Among 11 crystals of space group I-4, a crystal with a band gap of 1.41 eV within 0.10 eV is sought. The band gap is obtained for one candidate after another from PBE calculations in SIESTA. The following table summarises the volume per atom of the candidates, taken from earlier calculations.

| candidate | volume per atom (Å³) |
|---|---|
| Mg2SiGeN4 | 11.59 |
| GaInCu2Se4 | 24.48 |
| Ga2HgSe4 | 27.43 |
| SiGeO4 | 15.08 |
| ZnAl2Se4 | 24.84 |
| NbPS4 | 25.83 |
| MgZnGaCuS4 | 20.77 |
| Zr5HfN8 | 15.98 |
| AlGaCu2S4 | 19.32 |
| Li2CdSiS4 | 21.48 |
| GaInCdSe4 | 28.53 |

Previous results for crystals of space group I-4 suggest that a larger volume per atom is mostly accompanied by a smaller band gap. The next candidate is chosen on this basis.

1. The initial candidate is NbPS4, which gives 0.00 eV.
2. The result lies below the target, so MgZnGaCuS4 is taken next because of its smaller volume per atom of 20.77 Å³. It gives 1.43 eV.

This crystal matches the target of 1.41 eV within the tolerance. The search ends after two runs.